To identify a crystal with a mean nearest-neighbour distance of 2.47 Å (tolerance 0.03 Å) among 9 crystals that contain indium, MS2 calculations were run in GPAW 26.7.0 for one candidate at a time.

The search was guided by the known mean atomic mass of each candidate, given in the table below.

```
candidate           mean atomic mass (u)
InAlSb2 (P-4m2)                     96.3
GaInN2 (P-4m2)                      53.1
Al2InAsP2 (P3m1)                    50.9
InBi (P4/nmm)                      161.9
InBN2 (P3m1)                        38.4
In3SbAs2 (I-4m2)                   102.7
AlGaIn2As4 (P-42m)                  78.3
Be2InN2Cl (P-6m2)                   32.7
InB3As4 (P-43m)                     55.9
```

Candidates were selected using the trend found earlier for crystals that contain indium: a higher mean atomic mass mostly came with a larger mean nearest-neighbour distance. Starting with InBi, we obtained 3.10 Å. Since the value exceeded the target, the next candidate had a lower mean atomic mass. This was In3SbAs2 (102.7 u), which gave 2.68 Å. From the last two results, a straight line indicated a mean atomic mass of about 73.1 u. Of the crystals not yet calculated, AlGaIn2As4 (78.3 u) was closest and gave 2.51 Å. The value was above the target. A crystal with a lower mean atomic mass, InB3As4 at 55.9 u, was calculated next and yielded 2.20 Å. The search ended without a match. From the results obtained and the rule that guided the search, the mean atomic mass of the wanted crystal was expected to lie between 55.9 u and 78.3 u, but none of the untried candidates fell in that range. The closest result was that of AlGaIn2As4, at 2.51 Å.